For ZnPt6Sn (P4/mmm), we look for the strain along [001] under uniaxial stress that brings the density to 17.59 g/cm³, to within 0.01 g/cm³, using PBE calculations in VASP 6.6.1. The available settings are limited to -2.4, -1.2, 0, +1.2 and +2.4 %.

We start at 0 %, which gives 17.64 g/cm³. +1.2 % comes next, because the value is too high and stretching a crystal usually lowers its density. This run gives 17.59 g/cm³. Close enough to 17.59 g/cm³, so no further runs are needed.